The band gap of InSe (C2/m) should come to 0.730 eV, within 0.010 eV. Runs with PBE+D3(BJ) in Quantum ESPRESSO search for the biaxial strain in the (001) plane that gives it. We can run at -1.5, -1, -0.5 and 0 % only.

At 0 %, the first run gives 0.543 eV.

The opening run took the outermost setting and fell short of the target. This leaves a single direction open. Moving to −1 % gives 0.725 eV. This meets the target of 0.730 eV within tolerance, and no further runs are needed.